Biaxial strain in the (010) plane as a means to set the volume per atom of AlGa3O6 (Cm)

The question is at which biaxial strain in the (010) plane the volume per atom of AlGa3O6 (Cm) reaches 10.10 Å³, within 0.02 Å³. Calculations with PBEsol in VASP 6.6.1 answer it. Runs are available only at -1, 0, +1 and +2 %.

A first run is made at +2 %. The result is 10.54 Å³.

The result so far is too high. Since stretching a crystal usually gives it more volume, the next setting is +1 %. It gives 10.38 Å³.

A straight line through the last two points crosses the target at about -0.8 %. The run at -1 %, the nearest setting, gives 10.09 Å³.

That is within the tolerance, so no further run is needed.